Sought: the uniaxial strain along z at which the volume per atom of GaN (zinc blende) reaches 11.59 Å³, within 0.02 Å³. This is answered by calculations with r2SCAN in the unnamed plane-wave code. The available settings are limited to 0, +0.5, +1, +1.5, +2, +2.5 and +3 %.

A first run at +3 % gives 11.72 Å³.

The value so far is too high. Since stretching a crystal usually gives it more volume, +2 % was run next. It gave 11.60 Å³. The target is reached within the tolerance, and the search is stopped.